Here is our question. Which of 8 crystals that contain lutetium has an effective electron mass of 0.580 mₑ, within 0.050 mₑ? We calculate the effective electron mass for one candidate at a time, using vdW-DF-C09 in SIESTA. The crystal structures were relaxed before these calculations. This was done with another method, PBEsol.

For each candidate, the minimum direct gap has been calculated before. These values are collected below.

| candidate | minimum direct gap (eV) |
|---|---|
| LuTaGe2O6 (Fm-3m) | 1.202 |
| LaLuMgS4 (I4mm) | 1.978 |
| LaLuMgSe4 (I4mm) | 1.532 |
| LaLuMgO4 (I4mm) | 3.014 |
| KLuTe2 (I4/mcm) | 1.514 |
| LuNb4AgO12 (P-1) | 2.373 |
| LuTa4AgO12 (P-1) | 2.478 |
| LuTlTe2 (I4/mcm) | 0.911 |

The minimum direct gap is a good guide here. For crystals that contain lutetium, earlier results show that a larger minimum direct gap mostly means a larger effective electron mass. We choose candidates with this in mind. First we calculate LuTlTe2. The result is 0.256 mₑ. The value lies below the target. The next candidate should have a larger minimum direct gap. LuTaGe2O6 has 1.202 eV, and it gives 0.271 mₑ. This result is too low. So we pick a crystal with a larger minimum direct gap. We choose LaLuMgSe4, whose minimum direct gap is 1.532 eV. It gives 0.588 mₑ. The result for LaLuMgSe4 is 0.588 mₑ. That lies within the tolerance. The search ends here.